The aim is to find the pressure at which PbAsO3 (Fm-3m) reaches a mean nearest-neighbour distance of 2.0677 Å, to within 0.0010 Å. We use PBEsol calculations, run in GPAW 26.7.0. Calculations are only available at the following settings: 0, 2, 4 and 8 GPa.

At 0 GPa, the first run gives 2.0823 Å. With the value too high at this point, the physics helps: pressure usually brings the atoms closer together. Following that, the next setting is 4 GPa, which gave 2.0681 Å. That falls within the tolerance, which finishes the search after two runs.